Which of 12 films that contain antimony has an ionisation energy of 5.13 eV within 0.04 eV? The ionisation energy is calculated with PBEsol in GPAW, one candidate at a time. Previously calculated band gaps of the candidates are given in the table below.

| candidate | crystal structure | film | band gap (eV) |
|---|---|---|---|
| AlIn2Sb2N(11-20) | P3m1 | 8.3 Å | 0.238 |
| GaInSbP(11-20) | R3m | 4.2 Å | 1.550 |
| Bi3SbTe3S3(010) | Cm | 6.3 Å | 0.815 |
| NaSbTe2(11-20) | R-3m | 6.5 Å | 0.174 |
| AlGaSbAs(11-20) | R3m | 8.4 Å | 0.794 |
| In3SbAsP(010) | Imm2 | 4.4 Å | 0.968 |
| In4SbAsP2(11-20) | – | 9 Å, As at the surface | 0.907 |
| Al6SbAs5(10-10) | P31m | 6.1 Å | 0.736 |
| Sb2O3(001) | Pccn | 10.8 Å | 1.892 |
| AlIn2Sb2P(010) | Cm | 4.4 Å | 1.450 |
| AlInSbAs(11-20) | P3m1 | 10.8 Å | 0.905 |
| In5Bi2Sb3(110) | – | 12 Å, Bi at the surface | 0.465 |

Earlier results for films that contain antimony show that those with a larger band gap mostly have a higher ionisation energy, which guides the choice.

1. For the first candidate, AlInSbAs(11-20), the ionisation energy is 5.00 eV.
2. Since the result is too low, we turn to a larger band gap and take In3SbAsP(010) (0.968 eV). It gives 4.82 eV.
3. Against the rule of thumb, In3SbAsP(010) moved the result away from the target. The band gap is evidently not the only factor, and the search goes on. Being too low, the result calls for a larger band gap. AlIn2Sb2P(010), with 1.450 eV, gives 5.13 eV.

This result is within tolerance of the target, so this is the crystal sought.